HSE06 calculations in VASP are run on 10 crystals of space group I4/mmm, one at a time, until one shows a band gap of 3.53 eV within 0.10 eV. The geometries come from a prior relaxation with PBEsol.

Known values of mean atomic mass for all candidates:

```
candidate    mean atomic mass (u)
Li2PtH4                        30
Pb3Te2Se                      159
ZnCd2Br4F2                     72
Na2MnF4                        25
Ca4P2O                         34
Pb4As2O                       142
Ba3Y2S6                        71
Cd3TeSe2                      104
Ag2SnBr4Cl2                    81
Li2Ta2PbO7                     58
```

Among crystals of space group I4/mmm, a higher mean atomic mass has mostly gone with a smaller band gap in earlier results, and the search uses this.

ZnCd2Br4F2 is calculated first and gives 3.22 eV. The value is too low. Moving to a lower mean atomic mass, we take Li2Ta2PbO7, whose mean atomic mass is 58 u, and obtain 3.55 eV. The result meets the target, so this crystal ends the search.